For FeCoAs2 (Pmn2_1), which biaxial strain in the (001) plane gives a strain normal to the plane of 1.0 % within 0.2 %? Calculations with PBEsol in VASP 6.6.1 decide. The admissible settings are -2.4, -1.2, +1.2 and +2.4 %, and no others.

Starting at +1.2 %: -1.1 %. Result so far: too low. Known relation: a crystal that is stretched in a plane usually gets thinner across it. Next setting accordingly: -2.4 %. Value: 2.3 %. The linear estimate is about -1.0 %, and the nearest setting available is -1.2 %. It gives 1.1 %. That meets the target: -1.2 %, with 1.1 %, after three runs.